Which biaxial strain in the (10-10) plane gives Zr3N2 (R-3c) a density of 6.922 g/cm³, within 0.007 g/cm³? Runs with r2SCAN in VASP 6.6.1 settle this. We may carry out runs at -1.5, -1, -0.5 and 0 % and at no intermediate or additional settings.

We start at -1.5 % and obtain 7.063 g/cm³.

The current result is too high. Given that stretching a crystal usually lowers its density, -0.5 % is the sensible next choice, and it yields 6.970 g/cm³.

Linearly, the target would lie at about +0.02 %. The closest setting available is 0 %. It gives 6.921 g/cm³.

This falls within the tolerance, which ends the search.